## Searching among crystals of space group Pmn2_1 that contain tin for a target formation energy

The question in this section is which of 12 crystals of space group Pmn2_1 that contain tin has a formation energy of -0.4292 eV/atom, to within 0.0800 eV/atom. The formation energy was calculated one candidate at a time with r2SCAN in VASP. The mean nearest-neighbour distance of each candidate is already known from earlier calculations and is listed in the table below.

| candidate | mean nearest-neighbour distance (Å) |
|---|---|
| WSnO5 | 1.8825 |
| CdAg2SnS4 | 2.4596 |
| Mg2Cu2SnSb | 2.6585 |
| SnSiO4 | 1.8559 |
| Pd2GeSn | 2.5789 |
| Ag2SiSn | 2.6781 |
| CdSnO2 | 2.2516 |
| CuAg2Sn | 2.8274 |
| Ag3Au3Sn2 | 2.8861 |
| Si3Sn | 2.4043 |
| Si2Ge3Sn | 2.4217 |
| Cu2ZnSnS4 | 2.3159 |

Among crystals of space group Pmn2_1 that contain tin, previous results show that the formation energy is mostly higher where the mean nearest-neighbour distance is larger, so the choice was guided by the mean nearest-neighbour distance.

The calculation for SnSiO4, the first candidate, gives -2.2562 eV/atom.

The value is below the target, so the next candidate has a larger mean nearest-neighbour distance. This is Mg2Cu2SnSb (2.6585 Å), which gives -0.2671 eV/atom.

Based on a straight line through the last two results, the mean nearest-neighbour distance needed is about 2.5931 Å. The closest remaining candidate is Pd2GeSn (2.5789 Å), giving -0.4594 eV/atom.

Since this is within the tolerance, the search ended here with the crystal that was being looked for, having needed three runs.